# Finding the biaxial strain in the (001) plane at which MnS (rock salt) reaches a target maximum atomic spin moment

We look for the biaxial strain in the (001) plane that brings the maximum atomic spin moment of MnS (rock salt) to 4.158 μB (tolerance 0.010 μB), using PBE in GPAW 26.7.0. Runs are possible only at -2.4, -1.2, 0, +1.2 and +2.4 %.

Starting at -1.2 %, the calculation returns 4.017 μB. The result falls short of the target. With one run the direction is unknown, so the next run uses +1.2 %, which gives 4.119 μB. The last two runs, joined by a straight line, point to about +2.1 %. The next run, at +2.4 %, the nearest available setting, gives 4.160 μB. The result is close enough to the target of 4.158 μB. The search stops here.